# Finding the share of Te replaced by Se that gives TaMoTe4 (single layer) a chosen lattice parameter a

This section describes a search for the share of Te replaced by Se that brings the lattice parameter a of TaMoTe4 (single layer) to 3.4380 Å, within a tolerance of 0.0020 Å. All runs used WC in SIESTA. The setting can take only the values 0, 25, 50, 75 and 100 %, and no other values were available for the calculations.

We started at 75 %, which gives 3.4319 Å.

This is too low, and a single run does not show in which direction to move, so a second run was made at 25 %. It gives 3.5224 Å.

Since the target falls between the values at 25 % and 75 %, we chose 50 %, which lies between them. This gives 3.4372 Å.

This is within the tolerance of the target, and the search ends here.